The task: find the strain along [010] under uniaxial stress at which NiRuSi2 (P2_1) has a density of 7.40 g/cm³, within 0.01 g/cm³. We calculate with MACE-MPA-0 in MACE 0.3.16. We restrict the search to -2, -1, 0, +1 and +2 %, since these are the only settings at which a run is possible.

At 0 %, our first run yields 7.36 g/cm³.

The last value is too low, and stretching a crystal usually lowers its density. So we step to -2 %, where the calculation returns 7.40 g/cm³. The result matches 7.40 g/cm³ within the tolerance, which ends the search.